### Search over the uniaxial strain along z for a specified volume per atom in AlN (zinc blende)

At what uniaxial strain along z does the volume per atom of AlN (zinc blende) reach 10.13 Å³, to within 0.02 Å³? This is answered with a series of r2SCAN calculations in the unnamed plane-wave code. The permitted settings are fixed at -3, -2.5, -2, -1.5, -1, -0.5 and 0 %, and no other values can be requested.

The search begins with a run at 0 %. The result is 10.43 Å³.

Because stretching a crystal usually gives it more volume and the current value is too high, the workflow selects -1 % as the next setting. It returns 10.33 Å³.

A linear estimate from the last two results puts the target at roughly -3.00 %, so the next run is at -3 %. It gives 10.12 Å³.

That is within the tolerance of the target value, and no further runs are needed.